Which of the crystals of space group R3m has the wanted volume per atom?

Among 12 crystals of space group R3m, we look for one with a volume per atom of 22.35 Å³, within 0.50 Å³. The volume per atom is calculated with PBEsol using Quantum ESPRESSO, for one candidate after another. The following table lists the candidates together with their mean atomic mass, which is already known.

```
candidate    mean atomic mass (u)
AlAgPt3O8                   65.24
Li2Sn2C3                    41.05
ZrNbPb2O6                   69.45
ZrTiCN                      41.28
LiMgMn3ZnO8                 27.82
YScAl2N4                    30.48
Zn3AlInO6                   39.45
HfNb2VC4                    57.91
MgPbTeSe                   109.52
HfSi3C4                     38.85
Zr4NiPt3Ge4                108.28
MgPbSeC                     80.62
```

The choice is guided by earlier results for crystals of space group R3m. In these, a higher mean atomic mass mostly comes with a larger volume per atom.

1. We begin with LiMgMn3ZnO8. Its volume per atom comes out as 9.77 Å³.
2. As the value falls short of the target, a crystal with a higher mean atomic mass is chosen next. This is MgPbSeC, at 80.62 u, and the result is 22.64 Å³.

With this result the search ends: this crystal is the one that was looked for.